Using Quantum ESPRESSO 7.5 with PBEsol, we search for the strain along [0001] under uniaxial stress at which the band gap of Ga2O3 (R-3c) equals 2.726 eV within 0.009 eV. The runs are restricted to -2, -1, 0, +1 and +2 %, and no other settings can be used.

Starting at 0 %, we obtain 2.749 eV. Since the value is too high and one run cannot indicate the direction, we try -2 % next. This gives 2.796 eV.

A linear estimate from the last two runs puts the target at about +1.0 %. The nearest setting we can use is +1 %, giving 2.705 eV. The search ends without a match. Settings 0 % and +1 % are neighbours and their results lie on either side of 2.726 eV, but both miss the tolerance. Of the two, +1 % comes closest with 2.705 eV. Joining the two results with a straight line gives an estimate of about +0.5 % for the target.